Strain along [100] under uniaxial stress needed for a given uniaxial stress in AuHgSn8 (C222)

Runs with PET-MAD-S 1.6 in UPET are used to find the strain along [100] under uniaxial stress at which AuHgSn8 (C222) reaches a uniaxial stress of -0.314 GPa. A deviation of up to 0.060 GPa is accepted. The settings available for runs are -1.6, -0.8, +0.8 and +1.6 %, and no others.

The search begins with a run at +1.6 %, which gives 0.610 GPa.

So far the result is too high. Since more stretching needs more tensile stress, the next run uses +0.8 %. The result is 0.310 GPa.

Drawing a straight line through the last two results gives about -0.86 %. The nearest setting we can use is -0.8 %. There the value is -0.314 GPa.

The tolerance is met, so the search ends. It took three runs in total.